## Searching crystals that contain zirconium for a specified Fermi velocity

This search looks for a crystal with a Fermi velocity of 8.9 ×10⁵ m/s, within 0.3 ×10⁵ m/s, among 14 crystals that contain zirconium. Each candidate is calculated separately with LDA (VWN) as implemented in FLEUR. The crystal structures had been relaxed beforehand with PBEsol.

The mean atomic mass of each candidate is already known and is listed below.

```
candidate           mean atomic mass (u)
ZrNbN2 (P4/mmm)                       53
ZrTiN2 (P4/mmm)                       42
ZrSnS2 (R-3m)                         69
Zr2CN (R-3m)                          52
ZrWSi (P3m1)                         101
ZrTaCN (R3m)                          75
Zr3Cd (Cu3Au type)                    97
ZrVSiC (P4/mmm)                       46
ZrWC (P3m1)                           96
ZrTaN2 (P-6m2)                        75
ZrN (rock salt)                       53
ZrAg (P4/nmm)                        100
ZrTiN2 (R-3m)                         42
ScZrGaAu (F-43m)                     101
```

Among crystals that contain zirconium, a higher mean atomic mass has in earlier results mostly gone with a lower Fermi velocity, and the choice is made accordingly.

Starting with ZrWSi, the calculated Fermi velocity is 4.1 ×10⁵ m/s.

This is below the target, so a crystal with a lower mean atomic mass is taken next: ZrNbN2, with a mean atomic mass of 53 u. It gives 8.8 ×10⁵ m/s.

This lies within the tolerance, which identifies this crystal as the one sought.